# Which biaxial strain in the (0001) plane gives ZnSiN2 (R3m) the minimum direct gap we want

The question is at which biaxial strain in the (0001) plane the minimum direct gap of ZnSiN2 (R3m) reaches 0.68 eV, within 0.01 eV. I answer it with PBE calculations in VASP 6.6.1. Keep in mind that the setup allows -1.6, -0.8, 0, +0.8 and +1.6 % and nothing else.

Starting at 0 %, I get a value of 0.58 eV. Too low so far, and one point does not show which way to move. A second run at +1.6 % gives 0.44 eV. From the last two runs, a linear estimate gives about -1.14 %. The nearest available setting is -0.8 %, and there I get 0.65 eV. The value moves toward the target without reaching it, so I go on to -1.6 % and get 0.70 eV. Although 0.68 eV falls between the results for the neighbouring settings -1.6 % and -0.8 %, neither of them comes within the tolerance, so the search ends without a match. Of the two, -1.6 % comes closest with 0.70 eV, and interpolating linearly between them puts the target near -1.28 %.